The aim is to find, among 13 crystals that contain molybdenum, a crystal whose density of states near the Fermi level is 0.59 states/eV per atom to within 0.03 states/eV per atom. Candidates are calculated one after another using LDA in VASP.

Values of the mean nearest-neighbour distance, known from earlier calculations, are listed for all candidates below.

| candidate | mean nearest-neighbour distance (Å) |
|---|---|
| VMoN2 (P-6m2) | 2.07 |
| MoP (I4_1md) | 2.43 |
| ReMoTe2S2 (P-6m2) | 2.55 |
| VCo2MoAs4 (P-6m2) | 2.37 |
| NiPtMo2 (Pmmm) | 2.55 |
| TiMo (R-3m) | 2.63 |
| HfMoPC (P3m1) | 2.29 |
| MoO2 (P4_2/mnm) | 1.94 |
| TaNbAgMo3 (Cmm2) | 2.71 |
| TaMo2N3 (P-6m2) | 2.17 |
| TaMoN2 (P-6m2) | 2.16 |
| Mn3AuIrMo3 (Pm) | 2.51 |
| ZrRu2MoN2 (P4mm) | 2.05 |

In earlier results for crystals that contain molybdenum, the mean nearest-neighbour distance and the density of states near the Fermi level mostly rise together, so that a larger mean nearest-neighbour distance tends to accompany a higher density of states near the Fermi level. This informs the choice of candidate.

The first result, for TaMo2N3, is 0.45 states/eV per atom.

The last value being too low, HfMoPC follows, with a larger mean nearest-neighbour distance of 2.29 Å. It returns 0.42 states/eV per atom.

Against expectation, HfMoPC gives a value further from the target. Mean nearest-neighbour distance evidently does not decide the outcome alone, and the search proceeds. Since the value falls short of the target, the next candidate has a larger mean nearest-neighbour distance. This is MoP (2.43 Å), which yields 0.58 states/eV per atom.

This crystal therefore meets the requirement, and the search concludes after three runs.